Calculations with PBE in SIESTA 5.4.2 were run one candidate at a time to find which of 13 crystals that contain germanium had a minimum direct gap of 2.609 eV, within 0.100 eV.

We started from the volume per atom of the candidates, which earlier calculations had already provided, as given below.

\begin{tabular}{lrr}
\hline
candidate & structure & volume per atom (Å³) \\
\hline
HfGe2N4 & R3m & 11.77 \\
Ge6SnTe6Se & Cm & 28.96 \\
HfGeO4 & I-4m2 & 12.92 \\
CsGeI2Br & Pmmm & 40.57 \\
Si4Ge & R3m & 21.42 \\
Si2Ge3 & R3m & 22.84 \\
GeTe & R3m & 29.35 \\
NaGeNO & Pca2\_1 & 13.65 \\
ZrGe2SnO6 & Fm-3m & 13.90 \\
ZrHfGe2O8 & I-4 & 10.76 \\
Hf2SiGeO8 & I-4m2 & 11.55 \\
MgZnGe2O6 & Cm & 11.52 \\
SiGe5N8 & R-3m & 10.19 \\
\hline
\end{tabular}

We used a trend seen in earlier results for crystals that contain germanium: a larger volume per atom mostly went with a smaller minimum direct gap.

1. The first candidate was ZrHfGe2O8, whose minimum direct gap came out at 3.870 eV.
2. Since the value was too high, the next candidate had a larger volume per atom. This was Si4Ge, with a volume per atom of 21.42 Å³, and it gave 1.141 eV.
3. From the last two results, a linear estimate pointed to a volume per atom of about 15.69 Å³. Among the remaining candidates, ZrGe2SnO6 was closest, with 13.90 Å³, and its result was 1.480 eV.
4. Since the value was too low, the next candidate had a smaller volume per atom. This was Hf2SiGeO8, with a volume per atom of 11.55 Å³, and it gave 4.385 eV.
5. The last two results, joined by a straight line, suggested a volume per atom of about 12.99 Å³. The next run was therefore for HfGeO4, at 12.92 Å³, and gave 2.669 eV.

This crystal met the requirement, and no further candidates were checked.